# Finding a suitable formation energy among crystals of space group P3m1 that contain selenium

This search looked for a crystal among 11 crystals of space group P3m1 that contain selenium with a formation energy of −0.75 eV/atom, within 0.03 eV/atom. The formation energy was computed one candidate at a time, with PBE in VASP 6.6.1.

The mean atomic mass of each candidate was already known and is listed in the following table.

| candidate | mean atomic mass (u) |
|---|---|
| Zn8TeSe3S4 | 63 |
| InCuSeS | 72 |
| Cd4Te3Se | 114 |
| Be2CdHgSe4 | 81 |
| LiYTeSe | 76 |
| Be3CdSe2S2 | 45 |
| Sr3SiSe | 74 |
| Cd3HgSeS3 | 89 |
| Zn3Pb5SeS7 | 96 |
| Mg6TeSe2S3 | 44 |
| Hg5PbTe5Se | 161 |

The choice was guided by earlier results for crystals of space group P3m1 that contain selenium, in which a higher mean atomic mass was mostly found together with a higher formation energy.

First, Zn8TeSe3S4 was calculated, giving a formation energy of −0.69 eV/atom. Since the result was above the target, I moved to a lower mean atomic mass and took Be3CdSe2S2 (45 u). This gave −0.75 eV/atom. Since this was close enough to −0.75 eV/atom, this crystal was the one looked for and the search ended after two runs.